Volume per atom across crystals that contain tungsten and the search for a target value

Among 14 crystals that contain tungsten, I looked for one with a volume per atom of 18.33 Å³ to within 0.20 Å³. The calculations were done with PBE+D3(BJ) in VASP, one candidate at a time. The table below gives the known mean atomic mass of each candidate.

| candidate | mean atomic mass (u) |
|---|---|
| TaWSe4 (Cm) | 113.4 |
| W3SnSe4S4 (Pmm2) | 92.9 |
| Ta4WS8 (P-3m1) | 89.5 |
| Re3WSe4S4 (R3m) | 98.9 |
| WMo3S8 (Pmm2) | 60.7 |
| TaW3S8 (Pmm2) | 82.4 |
| NbWTe2S2 (Pm) | 99.3 |
| W2SeS3 (C2/m) | 90.5 |
| IrWO4 (P-6m2) | 73.3 |
| NbW3Te4SeS3 (Pm) | 110.8 |
| VWMo2S8 (Cm) | 56.9 |
| NbWTe2Se2 (P3m1) | 115.0 |
| ZrW3S8 (P-6m2) | 74.9 |
| WSe2 (R3m) | 113.9 |

In earlier results for crystals that contain tungsten, the ones with a higher mean atomic mass were mostly also the ones with a larger volume per atom, and that guided the order of the search. The first calculation, for VWMo2S8, gave 17.02 Å³. The result lies below the target. The next candidate was WMo3S8, with a higher mean atomic mass of 60.7 u, and it gave 17.30 Å³. A straight line through the last two results puts the target at a mean atomic mass of about 74.7 u. Of the candidates left, ZrW3S8 comes nearest, at 74.9 u, and it gave 18.31 Å³. Since that is close enough to 18.33 Å³, this crystal is the one the search was meant to find, and the search ends after three runs.